Calculations with PBE in VASP are made, candidate by candidate, to find which of 11 crystals of space group P-6m2 that contain silver reaches a c-axis Drude plasma energy of 5.529 eV within 0.200 eV. Listed below is the volume per atom of every candidate, as known from earlier calculations.

```
candidate	volume per atom (Å³)
Cu2AgSn	18.438
Al2NiAg	14.753
TiAl2Ag	16.631
Al3Ag	16.841
AgSn3	25.332
Al2CuAg	15.384
In3Ag	24.570
Co2CuAg	13.108
AlCo2Ag	13.354
TiCo2Ag	14.011
CdAg	19.840
```

The choice is guided by earlier results for crystals of space group P-6m2 that contain silver, in which a larger volume per atom mostly came with a higher c-axis Drude plasma energy. For CdAg, the first candidate, a c-axis Drude plasma energy of 7.775 eV is obtained. A smaller volume per atom is sought because the last value is too high. The candidate Al2CuAg (15.384 Å³) is taken and gives 6.619 eV. With the result too high, Co2CuAg is calculated next, as its volume per atom of 13.108 Å³ is smaller. The value obtained is 5.593 eV. This result is close enough to 5.529 eV, and the crystal is taken as the one sought. In total, three runs were made.